We search 12 crystals of space group P3m1 that contain phosphorus for a maximum zone-centre phonon frequency without LO shift of 462.4 cm⁻¹, within 20.0 cm⁻¹. Each candidate is calculated in turn with r2SCAN in the unnamed plane-wave code. The table below lists the bulk modulus of each candidate from earlier calculations.

| candidate | bulk modulus (GPa) |
|---|---|
| TaNbMoP3 | 208.59 |
| InBPN | 137.17 |
| In3AsP2 | 64.60 |
| GaBP2 | 113.04 |
| AlGaInP3 | 80.56 |
| AlGa5SbP5 | 79.67 |
| Al4SbAs2P | 71.88 |
| Ga2PN | 116.31 |
| Ga6Sb3As2P | 61.20 |
| In4SbAs2P | 54.75 |
| Al2AsP | 82.76 |
| Al3AsPN | 99.34 |

Earlier data on crystals of space group P3m1 that contain phosphorus show a trend. A higher bulk modulus mostly comes with a higher maximum zone-centre phonon frequency without LO shift.

We start with In3AsP2, which gives 327.2 cm⁻¹. Too low. Next is Al2AsP, whose bulk modulus is higher at 82.76 GPa. The result is 462.4 cm⁻¹. This crystal is the one that was looked for.